Pressure and the volume per atom of CoNiRuSi6 (Imm2)

The target was a volume per atom of 12.976 Å³, within 0.030 Å³, for CoNiRuSi6 (Imm2), to be reached by choosing the pressure. The calculations were done with r2SCAN in VASP. Runs were possible only at 0, 3, 6 and 9 GPa.

At 0 GPa, the first result was 13.384 Å³.

The value so far was too high. Since pressure lowers the volume per atom, the next run used 6 GPa, which gave 12.996 Å³.

Since this lay within the tolerance, the search was complete.